**Selection of a crystal with a given minimum direct gap from crystals that contain molybdenum**

For 15 crystals that contain molybdenum, the minimum direct gap is computed one by one with LDA (VWN) using FLEUR, until a value of 0.97 eV within 0.04 eV is found. The calculations were performed on structures previously relaxed at the rev-vdW-DF2 level.

The candidates are listed below together with their known mean atomic mass.

```
candidate         mean atomic mass (u)
MoS2 (P6_3/mmc)                  53.36
WMoTe2Se2 (P3m1)                115.49
Mo4Te7Se (P3m1)                 113.00
Mo2TeSeS2 (P3m1)                 77.10
WMoTe4 (Pmma)                   131.70
MoSe2 (R3m)                      84.63
Mo2Se3S (P3m1)                   76.81
MoTeSe (P6_3mc)                 100.84
MoS2 (R3m)                       53.36
MoSe2 (P6_3/mmc)                 84.63
WMoSe3S (P3m1)                   91.46
WMoSe4 (P-3m1)                   99.28
W3MoSe6S2 (P3m1)                 98.78
Mo4Te5SeS2 (Pm)                  97.07
MoTeSe (P-6m2)                  100.84
```

The choice is guided by earlier results for crystals that contain molybdenum, in which the minimum direct gap is mostly smaller where the mean atomic mass is higher. The search is begun with MoSe2 (R3m), for which 1.50 eV is obtained. Too high a value calls for a higher mean atomic mass, and Mo4Te7Se, with 113.00 u, is calculated next, yielding 0.65 eV. Since the result is too low, a lower mean atomic mass is required. The candidate WMoSe3S (91.46 u) gives 0.98 eV. The crystal looked for is thus identified, its result matching the target of 0.97 eV.